Using LDA in CP2K, we calculate the formation energy of 15 crystals that contain boron one by one until a value of 0.430 eV/atom, within 0.080 eV/atom, is found. For each candidate, the volume per atom from earlier calculations is given below.

| candidate | structure | volume per atom (Å³) |
|---|---|---|
| AlB2N3 | P6_3/mcm | 10.645 |
| GaBPN | P3m1 | 12.856 |
| ScAlB2N4 | P3m1 | 8.745 |
| AlB3Sb2N2 | P3m1 | 14.174 |
| ScIn2BN4 | Cm | 12.233 |
| B3AsO6 | C2 | 10.445 |
| ScB2As3 | P-3m1 | 15.290 |
| BN | wurtzite | 5.768 |
| InBSb2 | P-4m2 | 24.825 |
| In2BSb3 | I-4m2 | 27.739 |
| InBSbP | P3m1 | 21.022 |
| In2B4Sb5N | P3m1 | 19.432 |
| B4SbAs3 | P-43m | 14.254 |
| B8SbN7 | Fmm2 | 10.210 |
| Ga2B2AsN3 | Pmm2 | 13.476 |

Earlier results for crystals that contain boron link a larger volume per atom to a higher formation energy in most cases, and the candidates are chosen accordingly.

For Ga2B2AsN3, the first candidate, the formation energy comes out as −0.126 eV/atom.

Since the result falls short of the target, the next candidate has a larger volume per atom. This is In2B4Sb5N (19.432 Å³), which gives 0.487 eV/atom.

It is the crystal that was looked for, and the search ends here.